This search determines the biaxial strain in the (0001) plane that gives ZrSnO4 (P-3m1) an in-plane stress of 2.651 GPa within 0.600 GPa. Each run is a PBE+D3(BJ) calculation in GPAW 26.7.0. The available settings are limited to -1.5, -0.75, +0.75 and +1.5 %.

At -1.5 %, the first calculation gives -6.357 GPa. The next run uses -0.75 % and gives -3.113 GPa. It was chosen because the value so far is too low and more stretching needs more tensile stress. From a straight line through the two latest points, the target lies at about +0.58 %. At +0.75 %, the nearest setting, the result is 2.917 GPa. With this result the target of 2.651 GPa is met within the tolerance, after three runs in total.